At which pressure does the band gap of SrMgH4 (Cmc2_1) come to 3.62 eV, within 0.02 eV? Calculations with HSE06@PBE, performed in GPAW, are used to answer this. Structural relaxation was carried out in advance with PBE, not with the method used for the values reported here. Calculations are available only at the following settings: 0, 2, 4 and 6 GPa.

At 4 GPa, the initial run gives 3.52 eV. Since the result falls short of the target and the direction is not yet known, a further run is made at 2 GPa, giving 3.63 eV. The result is close enough to the target, and the search stops after two runs. Interpolated between the runs, the setting for exactly 3.62 eV is about 2.18 GPa.